**Pressure and the density of Mg2AsBr (R3m): locating a target value**

Find the pressure for which the density of Mg2AsBr (R3m) equals 3.588 g/cm³, within 0.040 g/cm³. The calculations use vdW-DF-cx and run in SIESTA. The allowed settings are 0, 2, 4, 6 and 8 GPa. We cannot run a calculation at any other setting.

Start with 6 GPa. The calculation returns 3.437 g/cm³. We have a value that is too low. It is known that pressure raises the density. This points to 8 GPa as the next setting. That run gives 3.615 g/cm³. This value is close enough to the target of 3.588 g/cm³. The search stops here.